### Lattice parameter a of In2AsP (Pmn2_1) as a function of share of In replaced by Al

Search over share of In replaced by Al for In2AsP (Pmn2_1). Target lattice parameter a: 4.1514 Å ± 0.0100 Å. Method PBEsol, program VASP 6.6.1. The available settings are 0, 25, 50, 75 and 100 %, and no others can be run.

At 75 % the result is 4.0134 Å. The value falls short of the target. A probe at 25 % returns 4.1485 Å. This result is close enough to 4.1514 Å, and the search ends.